A search through crystals of space group C2/m that contain oxygen for a specific band gap

The question is which of 11 crystals of space group C2/m that contain oxygen has a band gap of 4.740 eV, within 0.070 eV. The band gap is calculated with HSE06 in the unnamed plane-wave code, one candidate at a time. Before these calculations, the structures had been relaxed with a different method, PBEsol. Here are the candidates with their mean atomic mass, which is known beforehand.

| candidate | mean atomic mass (u) |
|---|---|
| Ca2TiMn2O8 | 28.15 |
| MgZnO2 | 30.42 |
| Mg3MnO4 | 23.98 |
| Sc2InCu3O6 | 40.95 |
| In2Ag3BiO6 | 71.52 |
| Mg2CdHg3O6 | 71.57 |
| HfMoO5 | 50.63 |
| Li4NbAu3O8 | 52.47 |
| Li2GaInO4 | 32.80 |
| Na2CO3 | 17.66 |
| Mg2ZnHg3O6 | 67.65 |

For crystals of space group C2/m that contain oxygen, previous results suggest that the mean atomic mass and the band gap tend to move in opposite directions. So a candidate with a higher mean atomic mass is likely to have a smaller band gap.

Starting with Sc2InCu3O6, the result is 3.182 eV.

To bring the value up, the next candidate needs a lower mean atomic mass. That is Na2CO3, with 17.66 u, which gives 5.920 eV.

Fitting a straight line to the last two results gives a mean atomic mass of about 27.70 u. The remaining candidate closest to that is Ca2TiMn2O8 (28.15 u), and it comes out at 3.611 eV.

Drawing a straight line through the last two points, the target sits near a mean atomic mass of 23.02 u. The closest remaining crystal is Mg3MnO4, at 23.98 u, which gives 3.921 eV.

So the search ends without a hit. Going by the results so far and the rule that guided the search, the crystal we want should have a mean atomic mass between 17.66 u and 23.98 u, but none of the candidates left untried falls in that window. The closest we got was Mg3MnO4's, at 3.921 eV, after four runs.